This search looks for a formation energy of −0.5153 eV/atom, within 0.0500 eV/atom, among 9 crystals that contain zinc. Each candidate is calculated in turn with rSCAN in GPAW. Earlier calculations give the mean nearest-neighbour distance of each candidate, as listed below.

```
candidate,structure,mean nearest-neighbour distance (Å)
ZnSe,wurtzite,2.4482
ZnAlAu,half-Heusler,2.6064
ZnSe,NiAs type,2.6633
Na2Zn3Te4,P-43m,2.7781
MgZnSe2,P3m1,2.4899
MgZnO2,P3m1,1.9687
ZnSe,zinc blende,2.4470
ZnO,zinc blende,1.9689
ZnBeS2,P3m1,2.1669
```

Previous results on crystals that contain zinc indicate that the formation energy is mostly higher where the mean nearest-neighbour distance is larger. The search relies on this trend.

1. The first candidate is MgZnO2. Its formation energy comes out as −2.2573 eV/atom.
2. The value lies below the target, so we move to a larger mean nearest-neighbour distance. ZnSe (NiAs type) has 2.6633 Å and gives −0.5040 eV/atom.

It matches −0.5153 eV/atom within the tolerance. The search ends after two runs.